## Search over pressure for a wanted minimum direct gap of RbI (rock salt)

Calculations with PBEsol in Quantum ESPRESSO 7.5 were used to find the pressure at which RbI (rock salt) has a minimum direct gap of 3.936 eV, within 0.020 eV. Only 0, 1, 2 and 4 GPa are available as settings for these runs.

At 0 GPa, the first run gave 3.793 eV. Since the first run already used an extreme setting and its value came out too low, the search could only continue in one direction. The next run was made at 1 GPa, which gave 3.946 eV. The target of 3.936 eV is met within the tolerance, so no further runs were needed. Exactly 3.936 eV would be obtained at about 0.93 GPa, as estimated by interpolation between the runs.